**Matching a target change in volume per atom within a set of chlorine-doped crystals**

16 chlorine-doped crystals are candidates. Goal: change in volume per atom 1.78 % within 0.10 %. The change in volume per atom of each is computed in turn with r2SCAN in VASP. The distance to the site's neighbours of each candidate is known from earlier calculations:

```
candidate    crystal structure                      defect  mean distance to neighbours (Å)
WMo3C4                P6_3/mmc  Cl-doped, cell of 32 atoms                           2.3981
Cd3Hg3Se4S2               P3m1  Cl-doped, cell of 36 atoms                           2.9311
Nb2CN                    P-6m2  Cl-doped, cell of 48 atoms                           2.3795
ScInCu2O4                P-3m1  Cl-doped, cell of 32 atoms                           2.2530
Mg6TeSe3S2                P3m1  Cl-doped, cell of 48 atoms                           2.6554
HfTi3O8                   C222  Cl-doped, cell of 36 atoms                           2.4369
In2Ge2O7                  C2/m  Cl-doped, cell of 33 atoms                           2.2045
Cd4TeSeS2                 Pmm2  Cl-doped, cell of 32 atoms                           2.8023
Re3MoTe4S4                 R3m  Cl-doped, cell of 24 atoms                           2.4080
HfNbCN                     R3m  Cl-doped, cell of 28 atoms                           2.5465
Cd4Hg2Se5S                P3m1  Cl-doped, cell of 36 atoms                           2.9092
GeO2                    rutile  Cl-doped, cell of 24 atoms                           2.2752
BaBrF                   P4/nmm  Cl-doped, cell of 24 atoms                           3.3787
ZnCd5Se3S3                P3m1  Cl-doped, cell of 36 atoms                           2.7809
TaNbN                     P31m  Cl-doped, cell of 27 atoms                           2.3421
Cd2HgS3                  I-4m2  Cl-doped, cell of 30 atoms                           2.7919
```

Guide for the choice: in earlier results on chlorine-doped crystals, those with a larger distance to the site's neighbours mostly had a smaller change in volume per atom.

1. First candidate: Cl-doped GeO2. Its change in volume per atom is 8.61 %.
2. A candidate with a larger distance to the site's neighbours should bring the value down. The next one is Cl-doped BaBrF, whose distance to the site's neighbours is 3.3787 Å, and it gives −0.95 %.
3. The last two results, joined by a straight line, place the target near a distance to the site's neighbours of 3.0636 Å. Cl-doped Cd3Hg3Se4S2, with 2.9311 Å, is closest of those left. Result: 1.06 %.
4. A straight line through the last two results puts the target at a distance to the site's neighbours of about 2.7708 Å. Nearest among those left: Cl-doped ZnCd5Se3S3 (2.7809 Å), giving 1.74 %.

With a target of 1.78 %, this crystal meets the criterion, and no further crystals are needed.